Among 9 crystals of space group P4mm, which one has a minimum direct gap of 2.3 eV (within 0.1 eV)? We compute candidates singly with rSCAN in VASP 6.6.1. Before these calculations, PBEsol relaxes the crystal structures. The mean atomic mass is known beforehand for every candidate, as the table shows.

| candidate | mean atomic mass (u) |
|---|---|
| HfTiPb2O6 | 73.7 |
| Zr2SnPb3O9 | 71.1 |
| ZrTiSn2O6 | 47.3 |
| Sr2TiPbO6 | 52.6 |
| ZrTi2Pb3O9 | 63.5 |
| ZrTiPb2O6 | 64.9 |
| MoTeO6 | 39.9 |
| Hf2SnPb3O9 | 82.8 |
| HfPbO3 | 86.7 |

Earlier results for crystals of space group P4mm show that those with a higher mean atomic mass mostly have a larger minimum direct gap. We use this to guide the choice. We start with MoTeO6, which gives 1.8 eV. Too low, so we turn to a higher mean atomic mass and pick Sr2TiPbO6 (52.6 u). The result is 1.8 eV. The result falls short of the target. Next comes ZrTiPb2O6, whose mean atomic mass is higher at 64.9 u, and it yields 3.3 eV. The value lies above the target, so the next candidate has a lower mean atomic mass: ZrTi2Pb3O9 at 63.5 u, giving 2.3 eV. The result satisfies the target 2.3 eV, so the search ends here. It takes four runs.